Using UPET with PET-MAD-S 1.6+D3(BJ), we determined which biaxial strain in the (001) plane brings the volume per atom of Li2SiO3 (Cmc2_1) to 9.302 Å³, allowing a deviation of 0.030 Å³. Runs are available at -3.6, -2.4, -1.2 and 0 % and at no other settings.

At 0 %, the calculated value is 9.524 Å³. The value obtained so far is too high. Since stretching a crystal usually gives it more volume, the next run was made at -2.4 %, which gives 9.215 Å³.

A linear estimate based on the last two points places the target near -1.7 %. We therefore ran at -1.2 %, the closest setting available, and obtained 9.370 Å³. Neither -2.4 % nor -1.2 %, which are neighbours among the available settings, gives a result within the tolerance, although the target of 9.302 Å³ lies between the two. The closer is -1.2 %, at 9.370 Å³. A straight-line estimate between the two results places the target at approximately -1.7 %.